A screen of crystals of space group P3m1 by density of states near the Fermi level

The target is a density of states near the Fermi level of 0.425 states/eV per atom, within 0.010 states/eV per atom. There are 9 crystals of space group P3m1 to choose from. Candidates are calculated one by one, using MS2 in VASP 6.6.1.

We start from known values. Earlier calculations give the volume per atom of all candidates, listed here.

| candidate | volume per atom (Å³) |
|---|---|
| TiNbWC3 | 10.498 |
| Ge5Sn2Pb | 27.662 |
| Ge5Sn2C | 22.458 |
| Ti2MoCN2 | 9.829 |
| ZrNbWC3 | 11.340 |
| Ge5Pb3 | 29.249 |
| HfTaWN3 | 10.598 |
| TaNbWC3 | 10.802 |
| HfNbWC3 | 11.150 |

Earlier results for crystals of space group P3m1 show a trend. Those with a larger volume per atom mostly have a lower density of states near the Fermi level. This guides the choice.

The first calculation is for ZrNbWC3. It gives a density of states near the Fermi level of 0.344 states/eV per atom.

Too low. The next candidate needs a smaller volume per atom. That is TiNbWC3, at 10.498 Å³. Its result is 0.357 states/eV per atom.

The value is too low. The next crystal, Ti2MoCN2, has a smaller volume per atom: 9.829 Å³. It gives 0.426 states/eV per atom.

This is the crystal we were looking for.